For ZrCl2 (R3m), the number of layers is varied until the band gap comes to 0.994 eV within 0.010 eV. Runs use SIESTA with LDA. Before these calculations, each structure was relaxed with PBE+D3(BJ). Each run must use one of the following settings: 1, 2, 3 and 5 layers.

The first run, at 3 layers, gives 0.822 eV. To find the direction from a result that is too low, a second run is made at 5 layers, giving 0.745 eV.

The direction was wrong. A run at 2 layers, on the other side, gives 0.876 eV. The direction was right but the step too short. Going further, to 1 layer, gives 0.988 eV. This meets the target 0.994 eV within the tolerance. The search ends here, after four runs.